Finding a target density among crystals that contain nickel

The task is to find a crystal with a density of 7.5 g/cm³, within 0.1 g/cm³. There are 13 crystals that contain nickel to choose from. We calculate them one by one with SevenNet-0 in SevenNet. The table gives the known mean atomic mass of each candidate.

```
candidate   structure  mean atomic mass (u)
Fe3Ni4           C2/m                  57.5
NiAgPCl           R3m                  58.2
CoNiPtSi6        P3m1                  53.5
Ni3Cu            Cmmm                  59.9
In2NiCuAg4       Pmm2                  97.9
NiHgPb4          I422                 181.3
ZrNi        CsCl type                  75.0
TiNi             Pmma                  53.3
Ni2CuSn          Ama2                  74.9
In2Ni          I4/mmm                  96.1
TiFeCoNi         P4mm                  55.3
NiI         rock salt                  92.8
FeNiB2         Pmn2_1                  34.0
```

Among crystals that contain nickel, a higher mean atomic mass mostly goes with a higher density. Earlier results show this. It guides our choice. We begin with Fe3Ni4 and obtain 8.7 g/cm³. The result is too high. A crystal with a lower mean atomic mass should help. We choose FeNiB2, at 34.0 u, and get 7.0 g/cm³. The straight line through the last two results reaches the target at a mean atomic mass of about 40.9 u, and TiNi (53.3 u) is closest among those left. It gives 6.5 g/cm³. This goes against our guide. The result for TiNi is further from the target. Clearly the mean atomic mass does not decide everything. The search goes on. To bring the value up to the target, we chose a crystal with a higher mean atomic mass, namely TiFeCoNi at 55.3 u. The result is 7.5 g/cm³. It is within the tolerance, so the search ends with this crystal.